### Selecting a crystal by mean nearest-neighbour distance among crystals of space group P4mm

Here, 15 crystals of space group P4mm are candidates, and the task is to find one whose mean nearest-neighbour distance is 1.837 Å, within 0.020 Å. Mean nearest-neighbour distance is calculated for each in turn with PBEsol in the unnamed plane-wave code. For every candidate, the mean atomic mass is known in advance:

| candidate | mean atomic mass (u) |
|---|---|
| V2Mn2SiGe | 52.1 |
| Mn3In2Re3C2 | 97.7 |
| ScFeBC | 30.9 |
| BaSrCu2S2F2 | 56.8 |
| TiCoCu2 | 58.5 |
| ZrTi2TaN4 | 53.0 |
| AlGaNi2Cu2Ru2 | 67.9 |
| TiNbAl5Cu2Rh5 | 65.5 |
| TiAlCoPt | 82.2 |
| LaYPt4Ge4 | 129.9 |
| Li2Mg2BiAs | 57.7 |
| FeCo2Ni3 | 58.3 |
| RbTi2PC | 44.8 |
| CsTi2PC | 54.3 |
| NiRuSi2 | 54.0 |

For crystals of space group P4mm, earlier results indicate that the mean nearest-neighbour distance is mostly larger where the mean atomic mass is higher, which informs the choice of candidate.

1. CsTi2PC is the first candidate. Its mean nearest-neighbour distance is 2.372 Å.
2. Too high. Next comes ScFeBC, whose mean atomic mass is lower at 30.9 u, and it gives 1.833 Å.

This matches the target of 1.837 Å within the tolerance, and after two runs the crystal sought has been found.